Target: a Fermi velocity of 9.54 ×10⁵ m/s (within 0.01 ×10⁵ m/s) for Ir (fcc). The strain along [110] under uniaxial stress is varied and each setting is calculated with HSE06 in the unnamed code. The geometries were relaxed with r2SCAN prior to these calculations. The answer is limited to the computed settings, which are -0.8, 0, +0.8 and +1.6 %.

A first calculation at 0 % yields 9.56 ×10⁵ m/s. Above target, direction unknown: a run at -0.8 % gives 9.60 ×10⁵ m/s. The last step went the wrong way, so +0.8 %, on the other side, is next. It gives 9.50 ×10⁵ m/s. Settings 0 % and +0.8 % are adjacent and their results enclose the target of 9.54 ×10⁵ m/s. Neither lies within the tolerance, so the search ends without a match. The nearest result is 9.56 ×10⁵ m/s, from 0 %. Interpolating linearly gives about +0.27 %.